Problem: determine the number of layers that gives Ga2SeS (P6_3mc) a band gap of 1.39 eV ± 0.06 eV. Method: PBE+D3(BJ), as run in GPAW 26.7.0. Runs can be carried out at 1, 2, 3 and 4 layers, and at no other setting.

The search starts at 1 layer. The result there is 2.24 eV.

An extreme setting was used first, and the value it produced is above the target. Because no setting lies further out, the search proceeds inward to 3 layers, which gives 1.38 eV. The target is reached within the tolerance after two runs, and the search ends here.